**The biaxial strain in its plane at which PdPtSe2S2 (single layer) reaches a chosen film height**

Using AM05 in SIESTA 5.4.2, I searched for the biaxial strain in its plane at which the film height of PdPtSe2S2 (single layer) equals 5.43 Å, within a tolerance of 0.01 Å. The calculations can only be carried out at -0.8, 0, +0.8 and +1.6 %, so the answer is limited to these settings.

At +1.6 %, the first calculation gave 5.25 Å.

0 % was tried next, because the first run, made at the end of the range of settings, gave a value that was too low and left candidates on one side only. It gave 5.43 Å.

With this result the target is met within the tolerance, after two runs.